Worked example: choosing among crystals that contain magnesium by minimum direct gap

The task is to pick from 11 crystals that contain magnesium the one whose minimum direct gap comes within 0.20 eV of 5.81 eV. Calculations with PBE0 in the unnamed code are run for one candidate at a time. The calculations were done on structures relaxed beforehand with a separate method, r2SCAN.

For each candidate we already know the mean atomic mass, as shown in the following table.

| candidate | structure | mean atomic mass (u) |
|---|---|---|
| Mg3AlGaO6 | R3m | 24.15 |
| Mg2SnO4 | Imma | 33.05 |
| MgBe3O4 | I-42m | 14.42 |
| MgCdHg3S5 | Imm2 | 89.88 |
| MgPbS2 | I4/mcm | 73.91 |
| CaMgSi2O6 | C2/c | 21.65 |
| MgZn2Se2S | P3m1 | 57.51 |
| Mg4ZnCdO6 | Pm | 30.92 |
| Li2MgZrO4 | I-4m2 | 24.18 |
| MgZnO2 | C2/m | 30.42 |
| MgZnO2 | R-3m | 30.42 |

For crystals that contain magnesium, earlier results indicate that mean atomic mass and minimum direct gap mostly run against each other. A higher mean atomic mass tends to mean a smaller value of minimum direct gap, and we let this steer the search.

The first candidate is MgCdHg3S5, and its minimum direct gap comes out as 1.98 eV.

We are below the target and therefore move to a lower mean atomic mass. For MgZn2Se2S, at 57.51 u, we find 3.46 eV.

This is too low, so we turn to a crystal with a lower mean atomic mass: Mg2SnO4, whose mean atomic mass is 33.05 u. It gives 5.20 eV.

From a linear estimate through the last two results, the target should lie at a mean atomic mass near 24.47 u. Of the candidates still open, Li2MgZrO4 at 24.18 u is nearest. It gives 5.69 eV.

This crystal is therefore the one we were looking for.